# Selection among crystals of space group C2/m by density

Calculations with PET-OMAD-S in UPET, performed for one candidate at a time, were used to find which of 14 crystals of space group C2/m has a density of 7.0 g/cm³, within 0.5 g/cm³. For every candidate, the mean atomic mass is available beforehand, as listed below.

```
candidate,mean atomic mass (u)
Ta2Nb4N3,86
Zr2ZnAl2Ni,60
TaIr5,190
W6Mo,171
Zn5Te3Se2,87
Sc3BiN4,50
In4Au,131
In2Ni3Sb2,93
Ga2InCu3O6,45
VW2Si4Ge2,75
BaSrAl8,44
SiGe4,64
Hf2TiN3,74
Sc5GaN6,32
```

For crystals of space group C2/m, earlier results indicate that the density is mostly higher where the mean atomic mass is higher. This served as a guide in the search. With Hf2TiN3 as the first candidate, the density is 11.5 g/cm³. With the value above the target, we turned to Sc5GaN6, whose mean atomic mass is lower at 32 u, giving 4.8 g/cm³. Following the linear estimate of about 46 u for the mean atomic mass, the next candidate was Ga2InCu3O6 (45 u), which yields 6.4 g/cm³. Assuming a linear relation between the last two points, the target corresponds to a mean atomic mass of roughly 50 u. Among the candidates left, Sc3BiN4 is closest at 50 u, and it yields 6.7 g/cm³. No other candidates were needed, because this crystal meets the target of 7.0 g/cm³ within the tolerance.